Which of 13 crystals that contain aluminium had a formation energy of -2.806 eV/atom, within 0.100 eV/atom? The formation energy was calculated for one candidate at a time with MACE-MPA-0 in MACE. Below are the candidates together with their volume per atom, as found in earlier calculations.

| candidate | structure | volume per atom (Å³) |
|---|---|---|
| Al2Cu3Ru3 | R-3m | 13.559 |
| Al3SbAs2 | Imm2 | 25.203 |
| HfAl2CdO6 | P-3m1 | 11.422 |
| AlGaInAs3 | Imm2 | 25.474 |
| Al5Ni4Pt | P4/mmm | 12.508 |
| Al3Rh | P4/mmm | 15.204 |
| Al5CoIr | Cm | 14.244 |
| LuSc6AlN8 | Pmm2 | 11.406 |
| Ba2NbAlO6 | P4/mmm | 13.418 |
| AlGaAsP | Cm | 22.107 |
| AlW2 | P4_2/mnm | 15.292 |
| AlBiAsP | P3m1 | 26.932 |
| Al3Ga2As4P | Imm2 | 22.950 |

Earlier results for crystals that contain aluminium showed that those with a larger volume per atom mostly had a higher formation energy, and this guided the choice.

AlGaAsP was calculated first. Its formation energy came to -0.468 eV/atom.

That was too high, so the next candidate had a smaller volume per atom: HfAl2CdO6, with 11.422 Å³. It gave -2.761 eV/atom.

HfAl2CdO6 gave -2.761 eV/atom, close enough to -2.806 eV/atom. In all, two runs were needed.